## Finding the biaxial strain in the (110) plane that sets the mean nearest-neighbour distance of LiCl (rock salt)

We look for the biaxial strain in the (110) plane that brings the mean nearest-neighbour distance of LiCl (rock salt) to 2.5407 Å. A deviation of 0.0020 Å is allowed. The method is PBEsol, in VASP. Runs are possible only at 0, +1.5, +3 and +4.5 %.

Start at 0 %. The result is 2.5304 Å. The result is too low. Recall that stretching a crystal usually moves its atoms apart. We therefore try +3 % and get 2.5503 Å. A straight line through the last two runs reaches the target at about +1.6 %. The nearest available setting is +1.5 %. It gives 2.5396 Å. That is close enough. The search took three runs.